# TaC (rock salt): the pressure required for a specified mean nearest-neighbour distance

To locate the pressure giving a mean nearest-neighbour distance of 2.206 Å (within 0.001 Å) for TaC (rock salt), a series of PET-OMAD-S calculations was run in UPET 0.3.1. The grid of settings comprised 0, 2, 4, 6 and 8 GPa only.

The first run, at 0 GPa, gave 2.220 Å. The run so far had given a value that was too high. The next setting, 4 GPa, was taken on the side indicated because pressure usually brings the atoms closer together. It yielded 2.211 Å.

From the last two points, a linear estimate put the target at roughly 6.2 GPa. The closest setting, 6 GPa, was used next and gave 2.206 Å. With this result inside the tolerance, the search ended.

The following table summarizes every run carried out for this section, in chronological order.

```
pressure (GPa)  mean nearest-neighbour distance (Å)
0                                             2.220
4                                             2.211
6                                             2.206
```